Using GPAW with HSE06@PBE, runs for Y2O3 (P-3m1) at different values of biaxial strain in the (0001) plane are made until the band gap comes within 0.005 eV of 5.830 eV. Before these calculations, all crystal structures had been relaxed with PBE. Only -0.5, 0, +0.5 and +1 % are available as settings for the runs.

Run 1, at 0 %, comes out at 5.897 eV. The value lies above the target. Since one run cannot tell which direction helps, a second is made at +1 %, with 5.827 eV. Close enough to 5.830 eV. Done after two runs. Between the runs, interpolation places the exact target of 5.830 eV at about +0.957 %.